Finding the strain along [010] under uniaxial stress that gives TaNbV2O10 (Pm) a specified effective electron mass

This problem asks for the strain along [010] under uniaxial stress that brings the effective electron mass of TaNbV2O10 (Pm) to 2.42 mₑ, within 0.02 mₑ. Each run is a PBE calculation in VASP. A run may be performed at each of the settings -2, -1, 0, +1 and +2 %, but at no other setting.

A first run is made at +2 %. It gives 2.58 mₑ. The first run, at the extreme setting, gave a value that was too high, which leaves only one direction open. The run at 0 % comes next and yields 2.25 mₑ. The straight line through the two most recent results meets the target at roughly +1.0 %. At +1 %, the nearest setting available, the result is 2.43 mₑ. This is within the tolerance, and the search ends here.